Search among films that contain strontium for a target surface energy

Among 10 films that contain strontium, one with a surface energy of 1.3 J/m² (tolerance 0.1 J/m²) is sought. Candidates are calculated one by one using PBE in SIESTA. For each candidate, the mean nearest-neighbour distance from earlier calculations is as follows.

| candidate | crystal structure | film | mean nearest-neighbour distance (Å) |
|---|---|---|---|
| SrCl2(110) | fluorite | 12.2 Å | 2.990 |
| Sr2ZrHfO6(001) | P2_1/c | 5.9 Å | 2.092 |
| Sr2N(11-20) | R-3m | 7.7 Å | 2.392 |
| SrLa(11-20) | WC type | 7.7 Å | 3.737 |
| SrPd2As2(100) | I4/mmm | 6.7 Å | 2.659 |
| Sr2HfO4(010) | Pbam | 5.2 Å | 2.167 |
| BaSrCuO3(010) | Imm2 | 6.0 Å | 2.174 |
| SrCaPBr(110) | P4/mmm | 6.1 Å | 2.973 |
| SrF2(110) | fluorite | 8.2 Å | 2.455 |
| Sr2SO(11-20) | R-3m | 5.9 Å | 2.598 |

For films that contain strontium, earlier results link a larger mean nearest-neighbour distance to a mostly lower surface energy. The next candidate is chosen on that basis. First candidate: SrCl2(110). Calculated surface energy: 0.3 J/m². Too low. Moving to a smaller mean nearest-neighbour distance, Sr2HfO4(010) (2.167 Å) is calculated and yields 1.2 J/m². This crystal meets the target, and no further candidates need to be checked.